Which of 13 crystals that contain zirconium has a Debye temperature of 288.44 K, within 10.00 K? The Debye temperature is calculated with PET-MAD-S 1.6 in UPET 0.3.1, one candidate at a time.

Values of mean nearest-neighbour distance for the candidates, taken from earlier calculations:

| candidate | structure | mean nearest-neighbour distance (Å) |
|---|---|---|
| Zr2Ta3C5 | I4/mmm | 2.2345 |
| ZrHfN2 | Fdd2 | 2.2618 |
| ZrHfPdSi | Pm | 2.6504 |
| ZrTi2NbSi8 | Amm2 | 2.5081 |
| ZrInN2 | P4/mmm | 2.3034 |
| ZrRuTe | half-Heusler | 2.7268 |
| Zr4SiC3 | P6_3/mmc | 2.3735 |
| Zr3HfN4 | C2/m | 2.2695 |
| Zr4Si3Ge5 | Cm | 2.6342 |
| ZrHfVN3 | P3m1 | 2.1804 |
| Zr2Ge2PI | P4mm | 2.7330 |
| ZrNb3WC5 | R3m | 2.2307 |
| ZrTa2MoSi2 | Fmm2 | 2.6070 |

Among crystals that contain zirconium, those with a larger mean nearest-neighbour distance have mostly had a lower Debye temperature in earlier results, and the choice of candidates follows this.

For ZrInN2, the first candidate, the Debye temperature is 548.24 K. Since the value is too high, the search moves to a larger mean nearest-neighbour distance: Zr2Ge2PI (2.7330 Å), giving 289.24 K. This crystal meets the target 288.44 K within the tolerance and ends the search after two runs.